### Finding the right share of Se replaced by Te for a target Poisson's ratio of PdPt3Se8 (R-3)

The question here: at what share of Se replaced by Te does the Poisson's ratio of PdPt3Se8 (R-3) reach 0.3693, within 0.0007? We answer it with PBEsol calculations in VASP. Keep in mind that the runs are limited to 0, 37.5, 62.5, 87.5 and 100 %.

Starting at 0 %, we obtain 0.3715. We started at the edge of the range and landed too high. From here the search can only go one way, so we try 62.5 %. This gives 0.3656. Going by a straight line through the two latest runs, the target sits at about 23 %. We run at 37.5 % and obtain 0.3697. That meets the target, so we stop after three runs.